### Which biaxial strain in the (001) plane gives LaS (rock salt) the volume per atom we want

So for LaS (rock salt), we're looking for the biaxial strain in the (001) plane where the volume per atom comes out at 25.83 Å³, within 0.07 Å³. The runs are PBEsol, done in the unnamed code. The choices are 0, +1, +2 and +3 %. Those are the only settings we can run.

Let's begin at 0 %. We get 24.46 Å³. Right now we are too low. Here is the physics: stretching a crystal usually gives it more volume. That points to +2 %. The result is 25.34 Å³.

Draw a straight line through the last two runs. It hits the target at about +3.1 %. The nearest setting we can use is +3 %. There we get 25.79 Å³. Close enough to 25.83 Å³. We can stop.